A minimum direct gap of 1.2 eV, to within 0.1 eV, is the aim of a search among 9 crystals of three elements. Candidates are calculated one at a time with PBEsol in SIESTA 5.4.2. Relaxation of the structures had been carried out beforehand with HSE06. The table below gives the mean atomic mass, which is known beforehand for each candidate.

| candidate | structure | mean atomic mass (u) |
|---|---|---|
| BiVO4 | I4_1/amd | 54 |
| AgInTe2 | I-42d | 119 |
| NbBiO4 | I4_1/a | 61 |
| TaCd2N3 | C2/m | 75 |
| CaTiO3 | I4/mcm | 27 |
| Zn3Hg2Se5 | Imm2 | 99 |
| NbBiO4 | P2/c | 61 |
| Cu2SiS3 | Cmc2_1 | 42 |
| HfCu2Se3 | C2/m | 90 |

Earlier results for crystals of three elements show that a higher mean atomic mass mostly goes with a smaller minimum direct gap. This is used to guide the choice.

For NbBiO4 (I4_1/a), taken first, the minimum direct gap is found to be 3.1 eV. The result exceeds the target, and a candidate with a higher mean atomic mass is therefore chosen, namely AgInTe2 (119 u). It yields 0.2 eV. A mean atomic mass of about 99 u is estimated for the target by a straight line through the last two points. Zn3Hg2Se5, with 99 u, comes nearest and yields 0.3 eV. Too low a value is obtained, so the search moves to a lower mean atomic mass. For TaCd2N3, with 75 u, the result is 1.2 eV. The target of 1.2 eV is met by TaCd2N3, with 1.2 eV, after four runs.